We determine the pressure at which the mean nearest-neighbour distance of Sr2MoO4 (I4/mmm) reaches 2.1444 Å to within 0.0010 Å, using LAK calculations performed with VASP. The set of settings at which runs were possible comprises 0, 2, 4 and 6 GPa and no others.

An initial calculation at 0 GPa yields 2.1551 Å. The current value is too high. As pressure usually brings the atoms closer together, the appropriate next setting is 2 GPa, for which the calculation returned 2.1444 Å. This value lies within the tolerance, and the search therefore ends after two runs.